Screening of crystals that contain lanthanum by transverse speed of sound

The question addressed was which of 12 crystals that contain lanthanum would have a transverse speed of sound of 3.70 km/s with a tolerance of 0.10 km/s. Calculations with MACE-MPA-0+D3(BJ) in MACE were performed on one candidate at a time. The mean atomic mass of each candidate was already known and is listed in the following table.

| candidate | mean atomic mass (u) |
|---|---|
| LaScAlBiO6 (R3) | 51.58 |
| K2LaAlTe4 (C2/m) | 94.31 |
| La5YO9 (P3m1) | 61.83 |
| LaScAl2O6 (R3) | 33.38 |
| LaTi2AgO6 (P4/mmm) | 43.85 |
| LaLuTa2O8 (C2) | 66.98 |
| LaYAl2O6 (P-3m1) | 37.78 |
| CsLaAu4O8 (I-4) | 84.84 |
| LaYS3 (P3m1) | 64.80 |
| K2LaLuTe4 (C2/m) | 112.81 |
| LaLu5Sc2O12 (Cm) | 64.78 |
| LaSc4InN6 (C2/m) | 43.13 |

The choice of candidates was guided by earlier results for crystals that contain lanthanum, in which the transverse speed of sound was mostly lower where the mean atomic mass was higher. The search began with LaYS3, which gave a transverse speed of sound of 2.00 km/s. The value lay below the target, so the search moved to a lower mean atomic mass. For LaScAl2O6, with 33.38 u, the calculation gave 4.52 km/s. A linear estimate based on the last two results gave a mean atomic mass of about 43.60 u. The candidate LaTi2AgO6, with 43.85 u, was closest and resulted in 3.72 km/s. The value agreed with the target of 3.70 km/s, so this crystal was taken as the one sought.